**A wanted formation energy among crystals that contain tantalum**

Which of 13 crystals that contain tantalum has a formation energy of -3.08 eV/atom, within 0.09 eV/atom? This is found by calculations with SevenNet-0 in SevenNet 0.13.0, one candidate at a time. The mean atomic mass of each candidate is available beforehand. It is shown here.

```
candidate	structure	mean atomic mass (u)
LaTa3Pb3O12	R3m	78.70
Li2TaNbO6	I4mm	38.37
TaCo6Ge6	P6/mmm	74.64
Ca2TaAlO6	Fm-3m	38.41
Ta5N6	P6_3/mcm	89.89
Ba2TaBiO6	R-3	76.06
La2TaSbO8	Cm	59.04
Na2TaNbS6	R3	51.22
Hf2TaNi2Si3	Cm	92.45
Ba3Ti2TaO9	P4/mmm	55.51
TaNbAsP	Pm	94.94
Na2TaNbO6	R3	41.58
Sr2LaTaO6	P4/mmm	59.11
```

Earlier results for crystals that contain tantalum show that those with a higher mean atomic mass mostly have a higher formation energy. This is used to guide the choice.

For Sr2LaTaO6, taken first, a formation energy of -2.83 eV/atom is found. The value is too high. The next candidate, Ba3Ti2TaO9, has a lower mean atomic mass (55.51 u). For it, -3.09 eV/atom is obtained. The crystal sought has therefore been found.